# Finding the biaxial strain in the (0001) plane that gives ZnCuS2 (P3m1) a chosen density

For ZnCuS2 (P3m1), the task is to find the biaxial strain in the (0001) plane at which the density equals 4.35 g/cm³ to within 0.01 g/cm³. The runs below are r2SCAN calculations done in the unnamed code. Calculations are available at 0, +1, +2 and +3 % and at no other settings.

As a starting point, we take +1 %. The result is 4.30 g/cm³. To correct a value that is too low, we use the fact that stretching a crystal usually lowers its density. This leads to 0 %, and the run gives 4.35 g/cm³. That is close enough to 4.35 g/cm³, and no further runs are needed.